We search for the share of Sn replaced by Ge that brings the lattice parameter a of BaSn5 (P6/mmm) to 5.2328 Å within 0.0060 Å, using PBEsol in Quantum ESPRESSO 7.5. The available runs cover 0, 3.33, 6.67 and 20 % and no settings in between.

The search begins at 0 %, which gives 5.3449 Å.

The search opens at the extreme end of the range, and the result there is too high. That leaves settings on one side only. We run 3.33 % next and obtain 5.3430 Å.

The step helps but does not reach the target. The next run, at 6.67 %, gives 5.3241 Å.

The linear estimate from the last two runs puts the target near 22.8 %. We run the closest setting, 20 %, and get 5.2336 Å.

This lies within the tolerance around the target of 5.2328 Å, so the search stops after four runs.